We searched for the biaxial strain in its plane that brought the film height of CuSnO2 (single layer) to 1.500 Å, within 0.004 Å, using PBEsol calculations in VASP 6.6.1. Runs were limited to 0, +0.75, +1.5 and +2.25 %, and the answer was sought among these settings only.

A first run was made at 0 %. It gave 1.528 Å.

The opening run sat at one end of the range of settings, and its result was too high. That left settings on one side only, and the run at +0.75 % that followed gave 1.502 Å.

This was within the tolerance, and the search ended there.